## Searching point defects in crystals that contain nitrogen for a chosen defect formation energy

Which of 14 point defects in crystals that contain nitrogen has a defect formation energy of 3.5 eV, within 0.3 eV? To find out, the defect formation energy is calculated with PET-OMat-S in UPET 0.3.1, one candidate at a time.

Each candidate's outward shift of the neighbours has been calculated before. The values are as follows.

```
candidate   crystal structure                                                              defect  mean outward shift of neighbours (Å)
Hf2Ti5N7                 C2/m                           N vacancy (site 4 of 4), cell of 27 atoms                                 0.076
Si3N4                   Fd-3m                          Si vacancy (4-fold site), cell of 27 atoms                                 0.324
Al5GaN6                    Cm                          Al vacancy (site 2 of 5), cell of 35 atoms                                 0.188
Sc4AlInN6                Cmmm                           N vacancy (site 1 of 4), cell of 23 atoms                                 0.015
ZrHf2W3N6                 P-6                    W-on-Hf antisite (site 2 of 2), cell of 36 atoms                                −0.050
Zr2HfTi2N5               C2/m                                 Hf-on-Zr antisite, cell of 30 atoms                                −0.031
B8PN7                      Cm                     P-on-B antisite (site 4 of 8), cell of 48 atoms                                 0.074
HfWN2                   P-6m2                                  W-on-Hf antisite, cell of 36 atoms                                −0.046
GaAlN2                    R3m                                 Ga-on-Al antisite, cell of 28 atoms                                 0.056
YSc2N3                  P-3m1                          N vacancy (next to 6 Sc), cell of 23 atoms                                 0.082
Sn3N4                    P31c                           N vacancy (site 3 of 4), cell of 27 atoms                                −0.102
Sc6InN7                  Immm                   In-on-Sc antisite (site 3 of 3), cell of 28 atoms                                 0.056
BN                      I-4m2  B vacancy, −2% biaxial strain in the (001) plane, cell of 31 atoms                                 0.125
Ga3In2N5                  R3m                           N vacancy (site 5 of 5), cell of 29 atoms                                 0.027
```

A pattern from earlier results for point defects in crystals that contain nitrogen helps here: those whose outward shift of the neighbours is larger mostly have a defect formation energy that is higher.

First up is the N vacancy in Hf2Ti5N7, which gives 3.1 eV. The result lies below the target. We move to a crystal with a larger outward shift of the neighbours, the N vacancy in YSc2N3 (0.082 Å), and get 3.4 eV. That is close enough to the target to end the search, after two runs, with this crystal.